Which of 12 crystals that contain gallium has a formation energy of -0.7473 eV/atom, within 0.0800 eV/atom? The formation energy is calculated with MACE-MPA-0 in MACE 0.3.16, one candidate at a time. Previous calculations provide the volume per atom for all candidates:

| candidate | structure | volume per atom (Å³) |
|---|---|---|
| Cr4GaCuS8 | F-43m | 17.818 |
| BeGa2O4 | P2_1/m | 11.622 |
| YAl2GaN4 | I4/mmm | 10.873 |
| GaIn3Te4 | I422 | 32.529 |
| GaIn2P3 | P3m1 | 24.838 |
| Ga2In4As5P | Cm | 27.124 |
| MgScGaO4 | R3m | 11.605 |
| Ga2SbP | P3m1 | 25.503 |
| GaBi | zinc blende | 32.470 |
| Al3Ga4InP8 | Pm | 21.528 |
| Ga3InSb2AsP | Cm | 27.295 |
| Al2GaIn3As4P2 | C2 | 25.441 |

Earlier results for crystals that contain gallium show that those with a larger volume per atom mostly have a higher formation energy. This guides the choice of the next candidate.

1. The search starts with MgScGaO4, which gives -2.8324 eV/atom.
2. The value lies below the target, so the next candidate needs a larger volume per atom. Ga3InSb2AsP, with 27.295 Å³, gives -0.2162 eV/atom.
3. By a linear estimate from the last two results, the target lies near a volume per atom of 24.110 Å³. The closest candidate left is GaIn2P3 (24.838 Å³). It gives -0.2670 eV/atom.
4. Too high. The search moves to a smaller volume per atom and takes Al3Ga4InP8 (21.528 Å³). Its result is -0.4702 eV/atom.
5. A straight line through the last two results reaches the target at a volume per atom near 17.014 Å³. Next is Cr4GaCuS8, closest at 17.818 Å³, which gives -0.6869 eV/atom.

That settles it: this is the crystal that was looked for.